**Films with (11-20) faces: a search by ionisation energy**

We look for a crystal with an ionisation energy of 6.047 eV, allowing 0.050 eV. There are 12 candidates, all films with (11-20) faces. The calculations use LDA in GPAW 26.7.0, one candidate at a time. The crystal structures were relaxed beforehand with a different method, PBE.

The band gap of every candidate is known from earlier calculations. Here they are.

```
candidate,crystal structure,film,band gap (eV)
Cd2TeS(11-20),–,"8 Å, Te at the surface",1.7
AgInTe2(11-20),R3m,7.0 Å,0.5
KNaCl2(11-20),R-3m,6.4 Å,3.9
SiGe4Sn(11-20),P3m1,"8.3 Å, H-capped",0.8
GaAlP2(11-20),P3m1,9.7 Å,1.6
Cd2HgSeS2(11-20),P3m1,4.3 Å,1.6
AlInP2(11-20),R3m,4.0 Å,2.0
In2B2AsP3(11-20),–,"7 Å, As at the surface",0.4
AlGaSbP(11-20),R3m,6.2 Å,0.2
Cd2SeS(11-20),R-3m,4.0 Å,1.0
InAlSb2(11-20),R3m,9.1 Å,0.9
ZnSiN2(11-20),P3m1,9.2 Å,1.1
```

Earlier results for films with (11-20) faces show that a larger band gap mostly goes with a higher ionisation energy. We use this to choose. We begin with SiGe4Sn(11-20) and get 4.518 eV. Below the target. The next candidate, AlInP2(11-20), has a larger band gap of 2.0 eV. It gives 5.834 eV. This is too low, so we need a larger band gap. KNaCl2(11-20) has 3.9 eV. Its result is 6.022 eV. This crystal fits. The search stops here.